Matching a desired maximum atomic spin moment across crystals of two elements

We seek, among 11 crystals of two elements, a crystal whose maximum atomic spin moment equals 3.482 μB to within 0.100 μB, calculating the maximum atomic spin moment of each candidate in turn with VASP using r2SCAN. The geometries entering these calculations stem from an earlier relaxation with PBEsol.

The table below lists the density of states near the Fermi level of each candidate, taken from earlier calculations.

| candidate | structure | DOS within 0.2 eV of the Fermi level (states/eV per atom) |
|---|---|---|
| CoNi4 | C2/m | 1.10 |
| TaMn | Cmmm | 0.94 |
| FeSb2 | I4/mcm | 0.56 |
| Co4Ni | Immm | 0.86 |
| MnNi7 | Cmmm | 0.82 |
| Mn3Ga4 | Immm | 0.37 |
| FeNi | WC type | 0.68 |
| Ni3Au | R-3m | 0.94 |
| CoCu | WC type | 0.53 |
| Ti3Ga | Fm-3m | 0.78 |
| NiPd | WC type | 1.43 |

Since earlier results for crystals of two elements show that those with a higher density of states near the Fermi level mostly have a smaller maximum atomic spin moment, the density of states near the Fermi level of each candidate offered a guide to where its maximum atomic spin moment would lie. The search starts with NiPd, for which the calculation gives 0.932 μB. Too low a result leads next to FeSb2, whose density of states near the Fermi level of 0.56 states/eV per atom is lower, and the calculation gives 2.384 μB. The value lies below the target, which points to a candidate whose density of states near the Fermi level is lower. For Mn3Ga4, with 0.37 states/eV per atom, the result is 3.564 μB. This crystal is therefore the one that was sought, and the search ended there.